Finding a target maximum atomic spin moment among crystals of two elements

Target: a maximum atomic spin moment of 1.534 μB, within 0.060 μB. Candidates: 16 crystals of two elements. Method: LDA in SIESTA, one calculation at a time. A relaxation with PBE preceded these calculations. Earlier calculations give the density of states near the Fermi level of each candidate:

```
candidate         DOS within 0.2 eV of the Fermi level (states/eV per atom)
CoMo (P4/mmm)                                                           0.9
Fe3Ni5 (Pmm2)                                                           1.0
FeTe (NiAs type)                                                        1.1
Cu2Ru3 (P-3m1)                                                          1.6
CoAg (R-3m)                                                             1.3
FeSb (NiAs type)                                                        1.1
CoRh (P4/mmm)                                                           1.3
FeAu3 (C2/m)                                                            0.8
CoRu (Cmmm)                                                             1.8
FeRu (Cmmm)                                                             1.4
CrSi (P6_3/mmc)                                                         0.7
Fe2Co5 (C2/m)                                                           1.0
FeCo3 (C2/m)                                                            1.0
FeNi (C2/m)                                                             0.9
Co2Ru (C2/m)                                                            1.6
FeNi (R-3m)                                                             0.9
```

Earlier results for crystals of two elements show a trend. Those with a higher density of states near the Fermi level mostly have a smaller maximum atomic spin moment. This guides the choice.

First candidate: FeRu, giving 2.634 μB. Too high. Next comes a crystal with a higher density of states near the Fermi level, CoRu (1.8 states/eV per atom). Result: 1.555 μB. The tolerance is met, so this is the crystal we wanted.